This section describes a search among 9 crystals of space group R-3m for a density of 5.2 g/cm³, within a tolerance of 0.1 g/cm³. Each candidate was calculated in turn with rVV10 as implemented in Quantum ESPRESSO 7.5. The mean atomic mass of every candidate is known in advance and is listed below.

| candidate | mean atomic mass (u) |
|---|---|
| LiSbBr4 | 74.72 |
| PbBi2Te4 | 162.22 |
| InP | 72.90 |
| LiLaBr4 | 77.58 |
| LiBiBr4 | 89.26 |
| Al4Ni3Cu | 43.44 |
| BP | 20.89 |
| GaP | 50.35 |
| AlP | 28.98 |

For crystals of space group R-3m, earlier results indicate that the density is mostly higher where the mean atomic mass is higher. The choice of candidates follows this trend.

1. Starting with LiSbBr4, we obtain a density of 4.5 g/cm³.
2. The value lies below the target. A crystal with a higher mean atomic mass is therefore next: LiLaBr4, whose mean atomic mass is 77.58 u. It gives 4.5 g/cm³.
3. The result falls short of the target, which points to a crystal with a higher mean atomic mass. For LiBiBr4, with 89.26 u, the value is 5.2 g/cm³.

This crystal is the one we were looking for, and the search ends here.